Aim of this series: pick out, from 11 films that contain silicon, a crystal with a minimum direct gap of 1.581 eV within 0.100 eV, calculating one candidate at a time with HSE06 in the unnamed plane-wave code. Earlier calculations had given the mean nearest-neighbour distance for every candidate. These values are listed below.

```
candidate       crystal structure    film  mean nearest-neighbour distance (Å)
CdAg2SiS4(100)              I-42m   8.3 Å                               2.2403
Ag2SiSe3(100)              Cmc2_1  18.0 Å                               2.3783
ZnSiO3(11-20)                 R-3   9.5 Å                               1.7650
SiO2(110)                  rutile   8.9 Å                               1.7251
CdSiN2(010)                Pna2_1  16.7 Å                               1.8467
Ag2SiTe3(010)              Cmc2_1   3.8 Å                               2.5327
Sr3SiO(001)                  Pnma  14.1 Å                               2.6402
CdSiP2(110)                 I-42d  18.0 Å                               2.3119
SrCu2SiS4(100)              I-42m  15.3 Å                               2.2845
Cu2SiS3(100)               Cmc2_1  10.8 Å                               2.1625
AlSiP3(001)                  Pnma   6.1 Å                               2.2627
```

Among films that contain silicon, a larger mean nearest-neighbour distance had mostly gone with a smaller minimum direct gap in earlier results. The search was steered by this.

The first crystal calculated was SiO2(110), with a result of 5.634 eV. Since the value was too high, the next candidate needed a larger mean nearest-neighbour distance. Ag2SiTe3(010), at 2.5327 Å, was run and gave 2.243 eV. Too high, so a crystal with a larger mean nearest-neighbour distance was taken next: Sr3SiO(001) (mean nearest-neighbour distance 2.6402 Å). It gave 0.415 eV. Stopped the search after three runs. The results and the search rule placed the mean nearest-neighbour distance of the wanted crystal between 2.5327 Å and 2.6402 Å. No remaining candidate had a mean nearest-neighbour distance in that range. The closest was Ag2SiTe3(010), with 2.243 eV.